The task in this entry is to find the biaxial strain in the (0001) plane at which the mean nearest-neighbour distance of AlGa2N3 (P3m1) comes to 1.9495 Å, with a tolerance of 0.0007 Å. I use PBE in VASP. I can only run calculations at the following settings: 0, +0.5, +1 and +1.5 %.

The first run, at +0.5 %, gives 1.9406 Å. I next try +1 %, because the current value is too low and stretching a crystal usually moves its atoms apart. The run gives 1.9450 Å. A linear estimate from the last two runs puts the target near +1.51 %. I run at +1.5 %, the closest available setting, and get 1.9494 Å. This meets the target of 1.9495 Å within the tolerance, so no further run is needed.